**Finding the biaxial strain in the (001) plane at which Ga2BAs2P (Imm2) has a given volume per atom**

Exercise: at which biaxial strain in the (001) plane does the volume per atom of Ga2BAs2P (Imm2) reach 19.54 Å³, within 0.03 Å³? We answer this with calculations using PET-OMat-S in UPET. Calculations are available only at 0, +1, +2 and +3 %.

We start at 0 %. The result is 19.08 Å³. The value so far is too low. We know that stretching a crystal usually gives it more volume. So the next setting is +1 %, on the side this points to. It gives 19.32 Å³. A linear estimate from the last two runs gives about +1.9 %. The nearest available setting is +2 %. There we get 19.54 Å³. The result lies within the tolerance. We are done after three runs.